Which of 13 crystals of the Cu3Au type has a minimum optical phonon frequency of 106.7 cm⁻¹, within 5.0 cm⁻¹? We calculate the minimum optical phonon frequency with HSE06 in the unnamed code, one candidate at a time.

Before we start, it helps to look at the mean nearest-neighbour distance of each candidate, which is known from earlier calculations.

```
candidate  mean nearest-neighbour distance (Å)
CoAg3                                   2.8665
VAu3                                    2.9134
FeNi3                                   2.5160
TiAl3                                   2.7978
PtRu3                                   2.6822
AgPt3                                   2.7996
CoNi3                                   2.5013
Al3Pt                                   2.7632
Fe3As                                   2.6447
NbRh3                                   2.7188
TiNi3                                   2.5214
Ni3Ge                                   2.4954
TiIr3                                   2.7115
```

A useful pattern from earlier results: among crystals of the Cu3Au type, a larger mean nearest-neighbour distance mostly comes with a lower minimum optical phonon frequency. We will use this as a guide.

Our first calculation is for TiAl3, with a result of 268.6 cm⁻¹. We are above the target, so we go to VAu3, whose mean nearest-neighbour distance of 2.9134 Å is larger. This gives 74.2 cm⁻¹. A linear estimate from the last two results suggests a mean nearest-neighbour distance of about 2.8941 Å. Among the crystals still left, CoAg3 is nearest, at 2.8665 Å. Its result is 108.7 cm⁻¹. This lies within the tolerance, so the search ends with this crystal.